We calculate the maximum atomic spin moment of 8 crystals of space group Pm one after the other with rev-vdW-DF2 in VASP, until a value lies within 0.1 μB of 2.6 μB.

Values of mean nearest-neighbour distance from earlier calculations are available for all candidates and are shown in the following table.

| candidate | mean nearest-neighbour distance (Å) |
|---|---|
| VInP2Cl2 | 2.438 |
| VSnSe2S2 | 2.449 |
| MnGe3Se3S | 2.617 |
| V3MoTe2Se6 | 2.527 |
| MnGeSeS | 2.570 |
| TaNbCr2Se8 | 2.516 |
| Mn2Ge2TeSe3 | 2.679 |
| Mn2TeSeS2 | 2.393 |

The search draws on a trend seen earlier for crystals of space group Pm: a larger mean nearest-neighbour distance mostly comes with a larger maximum atomic spin moment.

First, Mn2Ge2TeSe3 is calculated. Its maximum atomic spin moment is 4.3 μB. To bring the value down, MnGeSeS is chosen for its smaller mean nearest-neighbour distance of 2.570 Å. It yields 4.3 μB. Since the value is above the target, the next candidate has a smaller mean nearest-neighbour distance: VSnSe2S2 at 2.449 Å, giving 0.7 μB. A linear estimate from the last two results points to a mean nearest-neighbour distance near 2.513 Å. The closest remaining candidate is TaNbCr2Se8, at 2.516 Å, with 2.5 μB. The search therefore ends: this is the crystal sought.